We look for the pressure at which the electronic permittivity of SiC (P6_3mc) equals 7.091, allowing a tolerance of 0.005. The answer comes from calculations with PBE in VASP. Calculations are available only at the following settings: 0, 3, 6 and 9 GPa.

Run one is made at 0 GPa. It gives 7.125. The search began at one boundary of the settings, where the value proved too high. Moving to the only side left, it tries 6 GPa and finds 7.058. From the last two runs, a linear estimate places the target at roughly 3.0 GPa. The next run is at 3 GPa, the closest available setting, and yields 7.090. The value is within the tolerance, which completes the search after three runs.

Each run mentioned above appears in the table below, listed in the order of execution.

| pressure (GPa) | electronic relative permittivity |
|---|---|
| 0 | 7.125 |
| 6 | 7.058 |
| 3 | 7.090 |